This section determines, by MACE-MPA-0 calculations in MACE, the share of Si replaced by Ge for which the mean nearest-neighbour distance of SiO2 (P6_322) is 1.643 Å, within 0.006 Å. Runs are restricted to the settings 0, 25, 50, 75 and 100 %.

The initial run is made at 0 % and gives 1.620 Å. The value from the first run was too low, and that run already used an extreme setting. So the search can only go one way. 25 % comes next and gives 1.633 Å. Drawing a straight line through the two latest results gives about 44 % for the target. The run is made at 50 %, the nearest available setting, and yields 1.647 Å. This satisfies the tolerance. In total the search comprised three runs.